# Crystals that contain chlorine screened for a wanted Young's modulus

The aim was to find, among 10 crystals that contain chlorine, a crystal with a Young's modulus of 27.49 GPa within 1.00 GPa. Calculations used r2SCAN+D3(BJ) in VASP 6.6.1, one candidate after another. Earlier calculations give the mean nearest-neighbour distance of every candidate. These values are listed below.

| candidate | structure | mean nearest-neighbour distance (Å) |
|---|---|---|
| PCl3 | P6_3 | 2.056 |
| Mg3I5Cl | P31m | 2.744 |
| Mg3ICl5 | P31m | 2.527 |
| Mg2AsCl | P3m1 | 2.513 |
| BeCl2 | CdI2 type | 2.251 |
| BeCl2 | Ibam | 2.026 |
| MgCl2 | CdI2 type | 2.490 |
| SnCl4 | P-43m | 2.298 |
| HgCl | I4/mmm | 2.458 |
| La2GeCl2 | R-3m | 2.974 |

For crystals that contain chlorine, earlier results show that the Young's modulus is mostly higher where the mean nearest-neighbour distance is larger. The search made use of this. The first candidate is La2GeCl2. Its Young's modulus is 38.70 GPa. The result exceeds the target. Mg3ICl5, with its smaller mean nearest-neighbour distance of 2.527 Å, gives 26.95 GPa. The result is within the tolerance, so the search ends with this crystal after two runs.